The aim is to find the pressure that brings the lattice parameter c of Zr2HfSiO8 (I-4) to 10.1223 Å with a tolerance of 0.0200 Å. Calculations are carried out at the PET-OMAD-S level in UPET. The settings considered here are limited to 0, 5, 10, 15 and 20 GPa.

At 0 GPa, the first run returns 10.3698 Å. The present value is too high. Because pressure usually shortens the lattice parameters, the appropriate next setting is 10 GPa, and this yields 10.1888 Å. From a linear estimate through the last two points, the target should lie at roughly 13.7 GPa. At 15 GPa, the closest available setting, we obtain 10.1132 Å. As this matches 10.1223 Å within the tolerance, the procedure is complete after three runs.